Choosing the share of B replaced by C that gives YB6 (Pm-3m) a wanted density of states near the Fermi level

The task is to find the share of B replaced by C that gives YB6 (Pm-3m) a density of states near the Fermi level of 0.120 states/eV per atom. The result may differ from the target by 0.003 states/eV per atom. Each run uses PBEsol in VASP. The available settings are limited to 0, 4.17, 8.33 and 16.67 %.

We begin with a run at 4.17 %. This gives 0.128 states/eV per atom. The result is above the target. A single run gives no direction. So a second run follows at 16.67 %, and it gives 0.238 states/eV per atom. The direction was wrong. The next run goes the other way, to 0 %. It gives 0.121 states/eV per atom. The result falls inside the tolerance. The search is complete.